The question addressed is which of 11 crystals that contain tin has an effective hole mass of 2.2 mₑ, within 0.1 mₑ. The effective hole mass is calculated one candidate at a time with r2SCAN in VASP. Prior to these calculations, all structures were relaxed with PBEsol.

Below, the candidates are listed together with their minimum direct gap, known from earlier calculations.

| candidate | minimum direct gap (eV) |
|---|---|
| ZrSnPb2O6 (Amm2) | 2.76 |
| ZrSnPb2O6 (Cm) | 3.03 |
| Sc2SnPbO6 (R32) | 1.65 |
| Ti2GeSnO6 (Fm-3m) | 1.58 |
| SnSiO4 (I4_1/amd) | 3.05 |
| HfSi2SnO8 (Pm) | 3.03 |
| Zn3SnO4 (Imm2) | 2.21 |
| HfSi2SnO8 (I-4m2) | 3.57 |
| MgCdSn2O6 (R3) | 2.47 |
| Si3Ge3SnC (Pmm2) | 0.30 |
| GeSnN2 (Ima2) | 1.65 |

The selection is guided by a trend seen in earlier results for crystals that contain tin: where the minimum direct gap is larger, the effective hole mass is mostly larger as well.

A first calculation was made for Zn3SnO4, giving 0.8 mₑ. To bring the result up, a candidate with a larger minimum direct gap is needed. The next calculation is for HfSi2SnO8 (I-4m2), with a minimum direct gap of 3.57 eV, and gives 2.2 mₑ. With this result, the crystal sought is identified, and the search is stopped.